At which biaxial strain in the (100) plane does the in-plane stress of TiTaO4 (Cmmm) come to -8.1 GPa, within 0.7 GPa? We answer this with calculations using PBE in VASP. Only the settings -1.5, -0.75, +0.75 and +1.5 % were available for the calculations.

Starting with +0.75 %, we get 3.4 GPa. The value so far is too high. Since more stretching needs more tensile stress, the next setting should lie on the side that corrects this, so we try -0.75 %, which gives -3.8 GPa.

The straight line through the last two points meets the target at roughly -1.65 %. At -1.5 %, the closest available setting, the result is -8.1 GPa. The result is within the tolerance, so the search is complete after three runs in total.